**Searching among crystals that contain sulfur for a particular transverse speed of sound**

Using PBE in CP2K 2026.2, I searched 15 crystals that contain sulfur for a transverse speed of sound of 2.432 km/s, within 0.070 km/s, one calculation at a time. The table below lists the volume per atom for every candidate, taken from earlier calculations.

```
candidate          structure  volume per atom (Å³)
Pb6Te2Se3S                Cm                33.291
CdHg2S3                 P3m1                26.876
Pb2SeS                    Cm                30.148
SrHfS3      cubic perovskite                24.532
Ta2CS                   R-3m                13.790
AuPS4                    I-4                24.079
Hg4TeSeS2               P3m1                30.629
ZnS                rock salt                16.747
NaYS2                   R-3m                23.091
Pb2SeS                  R-3m                28.502
ZrHfS4                 I-4m2                23.538
FeSeS               P2_12_12                15.393
Pb3Se2S                P-3m1                29.153
LiSbS2                 P-3m1                21.197
LuS                rock salt                19.430
```

For crystals that contain sulfur, earlier results show a clear tendency: a larger volume per atom mostly comes with a lower transverse speed of sound. I let this guide the choice.

I started with Ta2CS, which gives 2.814 km/s.

That is too high, so next comes a crystal with a larger volume per atom: ZnS, with 16.747 Å³. It gives 3.035 km/s.

That step with ZnS took me further from the target, which shows that the volume per atom is not everything. The search goes on. Since the value is too high, I chose LiSbS2, with a volume per atom of 21.197 Å³, which is larger. The result is 2.410 km/s.

This is the crystal I was looking for, and the search ends after three runs.